The aim is to find the biaxial strain in the (001) plane at which the band gap of MnBr2 (R-3m) reaches 1.629 eV, within 0.005 eV. Calculations with rVV10 in the unnamed plane-wave code answer this. Runs could be carried out at -0.8, 0, +0.8 and +1.6 % and at no other setting.

Starting at 0 %, the calculation returns 1.566 eV. The value falls short of the target. A second setting, -0.8 %, is tried to see how the result responds. It gives 1.528 eV. Following a straight line through the two latest results, the target should lie near +1.33 %. The run is made at +1.6 % and yields 1.630 eV. This value is within the tolerance. The search ends after three runs.